Among 10 point defects in crystals that contain germanium, which one comes to a maximum gap near the Fermi level of 0.256 eV, within 0.060 eV? To find out, r2SCAN calculations are run in GPAW, one crystal at a time. From previous calculations, the distances to the site's neighbours of the candidates are:

```
candidate   crystal structure                      defect  mean distance to neighbours (Å)
ZnCu2GeSe4              I-42m                      25% Pb                             2.87
Si5GeN8                    Cc  Ce-doped, cell of 28 atoms                             2.17
GeO2                   rutile                     6.25% F                             2.07
Si2GeN4                P2_1/m   C-doped, cell of 28 atoms                             1.82
GeSb2Te4                    –               25% Pb, sheet                             3.21
Si5GeSn2                P-42m  In-doped, cell of 32 atoms                             2.58
Si3Ge                   P-4m2  Ga-doped, cell of 32 atoms                             2.40
Si4Ge                     R3m  As-doped, cell of 30 atoms                             2.42
GeTe                      R3m  Sb-doped, cell of 32 atoms                             3.11
SiGe3O8                  P2/m                     12.5% F                             2.21
```

Among point defects in crystals that contain germanium, a larger distance to the site's neighbours has mostly gone with a smaller maximum gap near the Fermi level in earlier results. The search uses this to pick candidates.

For GeO2 with 6.25% F, the first candidate, the result is 1.721 eV. Since the value lies above the target, we take ZnCu2GeSe4 with 25% Pb, whose distance to the site's neighbours is larger at 2.87 Å. Its result is 0.269 eV. So this crystal meets the target 0.256 eV, and no further candidates need to be checked.